The band gap of B2PN (single layer) depends on the strain along a shortest lattice vector under uniaxial stress. We seek the setting that gives 2.275 eV, within 0.030 eV, using calculations with LAK in VASP. Before these calculations, the structures were relaxed with a different method, PBE. The admissible settings for a run are -1.6, -0.8, 0, +0.8 and +1.6 %. No other values can be treated.

The calculation at 0 %, our starting point, gives 2.149 eV. The value falls short of the target, but one run does not tell us which way to proceed. We therefore try +1.6 %, which gives 2.400 eV. Drawing a straight line through the two most recent points, we expect the target at roughly +0.80 %. The closest setting we can use is +0.8 %. It gives 2.277 eV. The result is within the tolerance, so the target of 2.275 eV is met and no further runs are needed.